**Searching among crystals of space group P2/m for a given effective hole mass**

Candidates from a set of 10 crystals of space group P2/m are calculated in turn, with PBEsol in VASP, until one has an effective hole mass within 0.050 mₑ of 1.517 mₑ.

Earlier calculations provide the following band gap for the candidates.

| candidate | band gap (eV) |
|---|---|
| Sc4Al3InN8 | 0.7 |
| NaLaMg4P4 | 0.9 |
| Zr2GeSnO8 | 1.7 |
| ZrGe2SnO8 | 1.3 |
| AgAu7O4 | 0.5 |
| NaLaMg4Sb4 | 0.5 |
| NaLaMg4As4 | 0.8 |
| MgGaSe2I | 0.4 |
| NaLaMg4Bi4 | 0.5 |
| Y5InN6 | 0.6 |

Among crystals of space group P2/m, a larger band gap has mostly gone with a larger effective hole mass in earlier results. The choice of candidates follows this.

The search starts with NaLaMg4P4, which gives 0.356 mₑ. Since the value is too low, the search moves to a larger band gap. Zr2GeSnO8, with 1.7 eV, gives 1.781 mₑ. A value above the target calls for a smaller band gap. The choice is ZrGe2SnO8, whose band gap is 1.3 eV, and its result is 1.490 mₑ. This crystal fulfils the condition. The search ends after three runs.